To determine the strain along [11-20] under uniaxial stress at which HfNbN2 (P-6m2) attains a Fermi velocity of 4.457 ×10⁵ m/s, within 0.006 ×10⁵ m/s, a series of PBE calculations was carried out in CP2K. Calculations are available only at -1, 0, +1 and +2 %, so the search is confined to these settings.

At 0 %, the initial run yields 4.513 ×10⁵ m/s.

This is too high, and a single run does not show in which direction to move, so a second calculation is made at -1 %. It gives 4.559 ×10⁵ m/s.

From the last two runs, a linear estimate puts the target at roughly +1.2 %. The closest setting that can be used is +1 %, where the value is 4.456 ×10⁵ m/s.

That result falls within the tolerance, which brought the search to an end.